Which of 14 crystals of space group Cm that contain sulfur has a transverse speed of sound of 2.29 km/s, within 0.04 km/s? We calculate the transverse speed of sound candidate by candidate with PET-MAD-S 1.6 in UPET.

The table below lists the volume per atom of each candidate from earlier calculations.

```
candidate,volume per atom (Å³)
Na2Bi2TeS3,26.11
Zn2AlAgSeS3,21.17
K4Se5S,30.80
Tl3AsSeS2,28.64
Mg3ZnCd2Se3S3,24.65
ZnHg2Te2S,29.64
Hg4Se3S,28.89
Zn3CdSeS3,21.75
Zn10TeSe8S,22.93
Pt2TeSe2S,22.64
Mg2Cd4Te5S,32.65
SnPb5Se3S3,27.82
Cd4TeS3,27.58
Hf2Pt2SeS7,21.87
```

Among crystals of space group Cm that contain sulfur, a larger volume per atom has mostly gone together with a lower transverse speed of sound in earlier results, and the search makes use of this. The search opens with K4Se5S. Its transverse speed of sound is 1.70 km/s. Since the result is too low, we go to a smaller volume per atom: Mg3ZnCd2Se3S3, at 24.65 Å³, gives 2.27 km/s. The result lies within the tolerance. We take this crystal as the answer and end the search.